### Matching a target mean nearest-neighbour distance within crystals that contain strontium

Among 12 crystals that contain strontium, we look for one with a mean nearest-neighbour distance of 2.0552 Å within 0.0400 Å, calculating candidates one at a time with LDA in Quantum ESPRESSO.

The table gives the known mean atomic mass of each candidate.

| candidate | mean atomic mass (u) |
|---|---|
| BaSrZrTiO6 (Pmmm) | 46.0 |
| BaSrPb2O6 (Fm-3m) | 73.5 |
| SrSe (rock salt) | 83.3 |
| SrGaSiH (P3m1) | 46.6 |
| SrTiO3 (I4/mcm) | 36.7 |
| Sr4SiIBr3 (P-43m) | 82.8 |
| SrZrSO2 (P4/mmm) | 48.6 |
| BaSr3O4 (Pm-3m) | 58.0 |
| Sr2MgSO6 (Fm-3m) | 32.8 |
| SrFeSO2 (P4/mmm) | 41.5 |
| SrSnTe2 (P4/mmm) | 115.4 |
| SrCaSn2O6 (P4/mmm) | 46.1 |

Earlier results for crystals that contain strontium show that those with a higher mean atomic mass mostly have a larger mean nearest-neighbour distance, which guides the choice. For the first candidate, Sr4SiIBr3, the mean nearest-neighbour distance is 3.0396 Å. Too high. The next candidate has a lower mean atomic mass: Sr2MgSO6, at 32.8 u, gives 1.8972 Å. A linear estimate from the last two results places the target at a mean atomic mass of about 39.7 u. The closest remaining candidate is SrFeSO2, at 41.5 u, which gives 2.1543 Å. The straight line through the last two results reaches the target near a mean atomic mass of 38.1 u. The nearest candidate left is SrTiO3 (36.7 u), with 2.0608 Å. This result is within tolerance of the target, so this is the crystal sought.